Among 12 crystals of four elements, we looked for one with a shear modulus of 30.6 GPa, within 3.0 GPa. The shear modulus was calculated with SevenNet-l3i5 in SevenNet 0.13.0, candidate by candidate.

Earlier calculations gave the volume per atom of each candidate. The table lists them.

| candidate | volume per atom (Å³) |
|---|---|
| Al3Ga3As2P4 (Pmm2) | 21.7 |
| Sr2Ca2Al6O13 (Fmm2) | 15.9 |
| Si2GeSnO8 (P2/m) | 9.4 |
| Sr3Ti2NbO9 (P4/mmm) | 12.8 |
| Li2BiAsF12 (P-1) | 13.9 |
| Sc2CoRuO6 (C2/m) | 11.6 |
| Mn3GaCo3Pb (P4mm) | 13.3 |
| Li2NbSbS6 (R-3) | 20.1 |
| Sr4InAuN2 (Amm2) | 25.4 |
| ZrNbPb2O6 (R3m) | 14.6 |
| Mg6WTeO12 (R-3) | 11.4 |
| AlGa3In2As6 (P3m1) | 25.7 |

For crystals of four elements, earlier data linked volume per atom and shear modulus. A larger volume per atom mostly came with a lower shear modulus. That guided which candidate we tried.

We started with Mn3GaCo3Pb. It gave 66.6 GPa.

That was too high. So a crystal with a larger volume per atom came next: Li2NbSbS6, with 20.1 Å³. It gave 16.9 GPa.

The result was below the target. We chose Sr2Ca2Al6O13, whose volume per atom was smaller at 15.9 Å³. It gave 31.8 GPa.

That result lay within the tolerance. This was the crystal looked for, found after three runs.